Search among crystals that contain carbon for a given elastic constant C11

Sought: which of 11 crystals that contain carbon has an elastic constant C11 of 434.3 GPa, within 10.0 GPa. The elastic constant C11 is calculated with PET-OMat-S in UPET 0.3.1, one candidate at a time. Values of formation energy from earlier calculations are given for each candidate in the table below.

```
candidate	formation energy (eV/atom)
Ti2VCN2 (P-3m1)	-1.242
InFe3C (Pm-3m)	0.047
Ti3Al2Mo3C4 (P3m1)	-0.508
Ga3Ni9C (P4/mmm)	-0.231
TaWCN (P-6)	-0.395
Hf2TiNb2C5 (I4mm)	-0.791
VSi2SnC2 (P3m1)	0.238
Mg3InC (Pm-3m)	0.117
TiCrAlC (P6_3mc)	-0.479
VSiC2 (R3m)	0.068
Tl4C3 (R-3m)	1.554
```

Among crystals that contain carbon, a higher formation energy has mostly gone with a lower elastic constant C11 in earlier results. The choice is guided by this. Hf2TiNb2C5 is calculated first. Its elastic constant C11 comes out as 486.8 GPa. To bring the result down, TiCrAlC is calculated next, with a higher formation energy of -0.479 eV/atom. It gives 274.9 GPa. A straight line through the last two points meets the target at a formation energy of about -0.714 eV/atom. Ti3Al2Mo3C4 is taken as nearest, at -0.508 eV/atom, and gives 310.7 GPa. Result of the search: no match. The formation energy of the wanted crystal is bounded by the results so far and by the search rule to the range from -0.791 eV/atom to -0.508 eV/atom. The untried candidates include no crystal in this range. The closest value, 486.8 GPa, was obtained for Hf2TiNb2C5.